Which of 14 crystals that contain zirconium has a formation energy of -1.52 eV/atom, within 0.10 eV/atom? We calculated the formation energy one candidate at a time with PBE in VASP. The table below lists the volume per atom of each candidate, as known from earlier calculations.

| candidate | structure | volume per atom (Å³) |
|---|---|---|
| ZrSi2N4 | Cc | 10.98 |
| Ho2Zr7Co2Ge4 | P4/mbm | 20.14 |
| LiScZrHfO6 | I-4 | 12.55 |
| Zr4HfN5 | I4/m | 12.05 |
| ZrIn2S2N2 | P-6m2 | 18.20 |
| ZrHfS4 | Imma | 23.63 |
| CeZr3O8 | Pm-3m | 11.75 |
| Zr2HfN3 | P2/m | 11.98 |
| Zr2TiTaSi4 | Pm | 16.41 |
| Zr2HfTiSe8 | P-4m2 | 23.53 |
| Zr4Ni7Ge6 | Im-3m | 14.81 |
| ZrTiGe2O8 | Immm | 10.88 |
| ErZrZnFe2 | P4_2/mnm | 17.61 |
| Zr5C2N3 | R-3m | 12.53 |

The choice is guided by earlier results for crystals that contain zirconium, in which a larger volume per atom mostly came with a higher formation energy.

1. The first candidate is Zr2HfN3, whose formation energy comes out as -1.76 eV/atom.
2. Too low, so a larger volume per atom was needed next. Zr5C2N3, with a volume per atom of 12.53 Å³, yields -1.47 eV/atom.

That is close enough to the target, -1.52 eV/atom, and the search ends with this crystal after two runs.